## Search over pressure for a target minimum direct gap in Al2CdS4 (I-4)

For Al2CdS4 (I-4), we look for the pressure that gives a minimum direct gap of 2.878 eV within 0.010 eV, using PBEsol calculations in VASP. Runs are possible only at 0, 2, 4 and 6 GPa, and the search therefore stays within this set.

We start at 2 GPa and obtain 2.984 eV. We are above the target and do not yet know the direction, so we probe 6 GPa. The result is 3.079 eV. The direction is wrong. We switch to the other side with a run at 0 GPa, which yields 2.881 eV. With this result inside the tolerance around the target of 2.878 eV, the search concludes after three runs.